## Picking out a crystal of wanted density from crystals with the half-Heusler structure

Which of 14 crystals with the half-Heusler structure has a density of 2.01 g/cm³, within 0.40 g/cm³? We calculate the density one candidate at a time with PBEsol in GPAW. The candidates and their known mean atomic masses are as follows.

| candidate | mean atomic mass (u) |
|---|---|
| ZrPtGe | 120 |
| LuAlAu | 133 |
| LiAlSi | 21 |
| ZrRuSb | 105 |
| ZrNiGe | 74 |
| LuAuSn | 164 |
| KAlSi | 31 |
| CoMoSi | 61 |
| LiZnP | 34 |
| LiGaGe | 50 |
| ZnHgAs | 114 |
| YNiBi | 119 |
| NbFeSb | 90 |
| YPtBi | 164 |

The choice is guided by earlier results for crystals with the half-Heusler structure: where the mean atomic mass is higher, the density is mostly higher as well.

The first candidate is LiGaGe, with a density of 4.65 g/cm³.

Above target, so we choose a lower mean atomic mass. LiAlSi (21 u) gives 1.99 g/cm³.

That matches the target of 2.01 g/cm³, and the search among crystals stops here.